The minimum direct gap of MgCd3Te2Se2 (P3m1) is to be brought to 1.603 eV, within 0.050 eV, by choosing the thickness of a film with (11-20) faces. PBE calculations in GPAW 26.7.0 are used. Calculations are available only at 4.5, 6.8, 9 and 11.3 Å.

A first calculation at 11.3 Å yields 1.394 eV. A result that is too low at an extreme setting leaves settings on one side only. The search therefore continued with 6.8 Å. This run gave 1.803 eV.

The target lies between the results at 6.8 Å and 11.3 Å. The next run is at 9 Å, between the two. It gives 1.617 eV. The value is within the tolerance of the target, so the search stopped.